Runs with r2SCAN in the unnamed plane-wave code search for the pressure that brings the lattice parameter b of ScAlO3 (C2/c) to 5.0609 Å, within 0.0040 Å. Runs are possible only at 0, 4, 8 and 12 GPa.

A first calculation at 0 GPa returns 5.1426 Å. Because pressure usually shortens the lattice parameters, a value that is too high calls for a move toward 4 GPa. There the result is 5.1127 Å. A straight line through the last two runs reaches the target near 10.9 GPa. The nearest available setting is 12 GPa, which gives 5.0609 Å. That is within the tolerance of the target, so the search ends.